Which of 12 crystals of three elements has a volume per atom of 10.12 Å³, within 0.70 Å³? Candidates are calculated one at a time with r2SCAN+D4 in VASP. The table gives the known mean atomic mass for every candidate.

```
candidate  structure  mean atomic mass (u)
InTl2Bi3      P4/mmm                 191.8
AlAsO4           I-4                  27.7
BaMg2As2       P-3m1                  67.2
GaAlSb2         P3m1                  85.1
Ga4Sb3P        P-43m                  84.4
In2SeS         P-6m2                  85.2
CdSCl         P2_1/m                  60.0
BaMg3O4        Pm-3m                  34.3
GaB3N4          Imm2                  19.8
Zn2BrN          P3m1                  56.2
MgHgTe2        P-4m2                 120.0
Na3TeF         Pm-3m                  43.1
```

Earlier results for crystals of three elements show that those with a higher mean atomic mass mostly have a larger volume per atom. This guides the choice among the candidates. The search starts with InTl2Bi3, which gives 30.81 Å³. This result is too high, so the next candidate should have a lower mean atomic mass. It is CdSCl, with a mean atomic mass of 60.0 u, and gives 22.23 Å³. The value lies above the target. The next choice is GaB3N4, with a lower mean atomic mass of 19.8 u. It gives 10.45 Å³. The crystal therefore meets the target. No further candidates were examined.